### Which of the crystals of two elements had the effective hole mass we wanted

Among 11 crystals of two elements, we looked for a crystal whose effective hole mass came to 0.55 mₑ, to within 0.02 mₑ, running WC in FLEUR MaX-R8.1 for one candidate at a time. All the crystal structures had been relaxed beforehand with PBE, and those were the structures the calculations used.

From earlier calculations we already had the minimum direct gap of each candidate, listed below.

```
candidate,structure,minimum direct gap (eV)
AlN,wurtzite,3.98
AgI,rock salt,2.12
GaP,zinc blende,1.47
AgCl,rock salt,2.75
MgO,rock salt,4.42
AgBr,rock salt,2.26
Si11Ge,P-4m2,0.56
CaS,rock salt,3.08
ZrO2,fluorite,3.65
Hf3N4,Fd-3m,0.99
Na2S,P6_3/mmc,1.64
```

The choice was guided by earlier results for crystals of two elements, where those with a larger minimum direct gap mostly also had a larger effective hole mass. We started with Si11Ge, which gave 0.21 mₑ. Since the result was below the target, we moved to a larger minimum direct gap and took AgCl (2.75 eV), which gave 0.71 mₑ. Going by a straight line through the two latest results, we wanted a minimum direct gap near 2.05 eV. That pointed to AgI, with 2.12 eV, which gave 0.42 mₑ. Joining the last two results with a straight line, we put the target at a minimum direct gap of roughly 2.40 eV. We took AgBr, the closest one left at 2.26 eV, and got 0.56 mₑ. This was the crystal we wanted, so we stopped there.